At which biaxial strain in the (001) plane does ZnCdTeSe (Pm) reach an in-plane stress of 0.69 GPa, within 0.10 GPa? We settle this with PBE calculations done in VASP 6.6.1. The available settings are -2, -1, +1 and +2 %, and any answer must come from this list.

The search begins at −1 %, with a result of −0.73 GPa. Our current value was too low. Physics helps here: more stretching needs more tensile stress. That fixes the side of the next setting, +2 %, and the run there gave 1.39 GPa.

A straight line through the last two runs reaches the target at about +1.0 %. The nearest setting available is +1 %, and it gives 0.71 GPa. This lies close enough to the target value of 0.69 GPa, so no further runs are needed.